### Which pressure gives InCuAg2Au (R3m) the density we want

The target is a density of 11.448 g/cm³ for InCuAg2Au (R3m), within 0.030 g/cm³. I varied the pressure and calculated each setting with r2SCAN in VASP. At the moment the only settings I can compute are 0, 2, 4 and 6 GPa.

Starting at 0 GPa, I got 11.226 g/cm³. The current value is too low. The relevant fact here is that pressure raises the density. Following it, the next setting is 2 GPa. That run gives 11.442 g/cm³. That result meets the target within the tolerance. No further runs are needed.